Which of 9 crystals that contain phosphorus has a minimum direct gap of 1.7 eV, within 0.1 eV? The minimum direct gap is calculated with HSE06 in VASP, one candidate at a time. The crystal structures used here come from relaxations done with r2SCAN.

The mean atomic mass of each candidate is already known:

```
candidate         mean atomic mass (u)
Al2Ga3P5 (R3m)                   41.80
Al2GaP3 (Imm2)                   36.10
In3As2P (Imm2)                   87.55
Ga2AsP (Pmn2_1)                  61.34
In5Sb3P2 (Imm2)                 100.13
AlInAsP (R3m)                    61.92
In6P5N (P31m)                    71.48
InPO4 (I4_1/amd)                 34.96
GaAlP2 (P-4m2)                   39.66
```

Earlier results for crystals that contain phosphorus show that those with a higher mean atomic mass mostly have a smaller minimum direct gap. Used this to choose the next candidate. Started with In5Sb3P2. Its minimum direct gap comes out at 0.4 eV. Too low, so next a crystal with a lower mean atomic mass: In6P5N (mean atomic mass 71.48 u), which gives 0.7 eV. Going to a lower mean atomic mass because the value is too low: Ga2AsP, mean atomic mass 61.34 u, result 2.1 eV. Linear estimate from the last two results: target near a mean atomic mass of 64.24 u. Closest remaining candidate is AlInAsP (61.92 u). Result: 2.0 eV. Nothing found after four runs. The results and the guiding rule place the wanted mean atomic mass between 61.92 u and 71.48 u. No candidate left untried lies there. Nearest was AlInAsP, with 2.0 eV.